Here, 12 crystals of space group P2_1/c that contain oxygen are candidates for a density of 10.0 g/cm³, with a tolerance of 0.2 g/cm³. Their densities are calculated singly with PBEsol, run in GPAW 26.7.0, until one fits. As a guide, the following table gives the mean atomic mass of each crystal, already known.

| candidate | mean atomic mass (u) |
|---|---|
| PbTe2O5 | 67.80 |
| Pb2O3 | 92.48 |
| HfVO4 | 48.90 |
| TaNbO4 | 56.31 |
| SrMgO4 | 29.32 |
| PbSe2O5 | 55.64 |
| SrLa2SnO6 | 58.01 |
| IrRuO4 | 59.55 |
| BiAsO4 | 57.98 |
| Zn3P2O8 | 29.70 |
| TiWO4 | 49.28 |
| YTaO4 | 55.64 |

Earlier results for crystals of space group P2_1/c that contain oxygen show that those with a higher mean atomic mass mostly also have a higher density, and this guides the choice among the candidates.

The first candidate is PbSe2O5, whose density comes out as 6.0 g/cm³. The last result lies below the target, which points to a crystal with a higher mean atomic mass. Pb2O3, at 92.48 u, produces 10.0 g/cm³. The result identifies this crystal as the one sought, which concludes the search.